# Finding a target bulk modulus among crystals that contain zinc

The question here was which of the 11 crystals that contain zinc reaches a bulk modulus of 124.40 GPa to within 5.00 GPa. I used MACE-MPA-0 in MACE 0.3.16 and calculated the candidates one after the other.

For each candidate, the mean nearest-neighbour distance is known from earlier calculations, as shown in the following table.

```
candidate       structure  mean nearest-neighbour distance (Å)
MgZn5Te6               Cm                                 2.69
Zn3Al2GaIn3O12         Cm                                 1.98
Zn2CdSe2S              P1                                 2.46
Mg2Zn2CdTe5          Imm2                                 2.76
Li6ZnCl8            Fm-3m                                 2.54
Zn3CdSe2S2            R3m                                 2.42
ZnBe3O4              Amm2                                 1.67
MgZn8CuO10           C222                                 2.00
MgZn3Cd4O8             P1                                 2.05
Li4ZnP2              R-3m                                 2.42
Mg2ZnPt3             R-3m                                 2.66
```

For crystals that contain zinc, earlier results suggest that the bulk modulus is mostly lower when the mean nearest-neighbour distance is larger. I used this rule to pick candidates. I started with Zn3Al2GaIn3O12, which gave 156.87 GPa. Since the result was above the target, I moved to a larger mean nearest-neighbour distance and tried MgZn3Cd4O8 (2.05 Å), which gave 105.86 GPa. The straight line through the two most recent results meets the target at a mean nearest-neighbour distance of about 2.02 Å. The nearest candidate still left was MgZn8CuO10 (2.00 Å), which gave 123.31 GPa. I took this crystal as the answer, having made three runs.